**Screening crystals of space group P4mm that contain phosphorus for a target elastic constant C44**

Which of 12 crystals of space group P4mm that contain phosphorus reaches an elastic constant C44 of 24 GPa, within 3 GPa? We compute candidates one by one using PET-MAD-S 1.6 in UPET.

Earlier calculations supply the formation energy of the candidates. They appear in the following table.

```json
[
  {"candidate": "CsTi2PC", "formation energy (eV/atom)": -0.558},
  {"candidate": "RbTi2PC", "formation energy (eV/atom)": -0.554},
  {"candidate": "K2Na2PBr", "formation energy (eV/atom)": -0.929},
  {"candidate": "Cs2Na2PBr", "formation energy (eV/atom)": -0.952},
  {"candidate": "BaPd2SbP", "formation energy (eV/atom)": -0.825},
  {"candidate": "Zr2Ge2PCl", "formation energy (eV/atom)": -0.991},
  {"candidate": "Zr2Ge2PI", "formation energy (eV/atom)": -0.761},
  {"candidate": "BaPd2GeP", "formation energy (eV/atom)": -0.778},
  {"candidate": "Li2PbSbP", "formation energy (eV/atom)": -0.191},
  {"candidate": "Cs2Mg2SbP", "formation energy (eV/atom)": -0.752},
  {"candidate": "Rb2Na2PBr", "formation energy (eV/atom)": -0.931},
  {"candidate": "Zr2Ge2PBr", "formation energy (eV/atom)": -0.888}
]
```

Within crystals of space group P4mm that contain phosphorus, earlier results show that a higher formation energy mostly means a lower elastic constant C44. The search relies on this rule for these crystals only.

The calculation for Zr2Ge2PBr, our first pick, gives 68 GPa.

Since the value is too high, we try CsTi2PC, which has a higher formation energy (−0.558 eV/atom). Result: 1 GPa.

The linear estimate from the last two results points to a formation energy near −0.671 eV/atom. The closest remaining candidate is Cs2Mg2SbP, at −0.752 eV/atom. Result: 14 GPa.

Below target, so a lower formation energy is next: BaPd2SbP (−0.825 eV/atom) gives 24 GPa.

That settles it. This crystal is the one sought, found after four runs.